### Screening of point defects in crystals that contain molybdenum for a target change in volume per atom

The question addressed was which of 11 point defects in crystals that contain molybdenum attains a change in volume per atom of -1.22 %, within 0.10 %. The change in volume per atom was calculated successively for single candidates, using PBE+D3(BJ) with VASP 6.6.1. Values of distance to the site's neighbours from earlier calculations are collected below for all candidates.

```
candidate   crystal structure                      defect  mean distance to neighbours (Å)
TaW2MoSe8                P3m1                      25% Bi                            2.922
VW2MoS8                  Pmm2  Fe-doped, cell of 24 atoms                            2.323
TaMoSe2S2               P-6m2  Te-doped, cell of 24 atoms                            2.702
W3MoTe2Se6               P3m1  As-doped, cell of 36 atoms                            2.536
W2Mo2TeS7                P3m1  Nb-doped, cell of 36 atoms                            2.449
NbMoSe3S                 P3m1   P-doped, cell of 24 atoms                            2.435
MoSeS                      Cm                      25% Br                            2.656
TaMo3Se2S6                 Pm                    8.33% As                            2.589
WMo3Se2S6                P3m1   P-doped, cell of 36 atoms                            2.414
WMoSe3S                  P3m1  Ta-doped, cell of 36 atoms                            2.508
WMoTe2Se2                P3m1  Br-doped, cell of 24 atoms                            2.620
```

Earlier results for point defects in crystals that contain molybdenum show that those with a larger distance to the site's neighbours mostly have a larger change in volume per atom. This is used to guide the choice of candidates. The first candidate was Nb-doped W2Mo2TeS7, for which a change in volume per atom of 0.27 % was obtained. A result above the target was obtained, so Fe-doped VW2MoS8 was selected, having a smaller distance to the site's neighbours of 2.323 Å. The calculation gave -1.29 %. This crystal meets the tolerance and is recorded as the result of the search, which required two runs.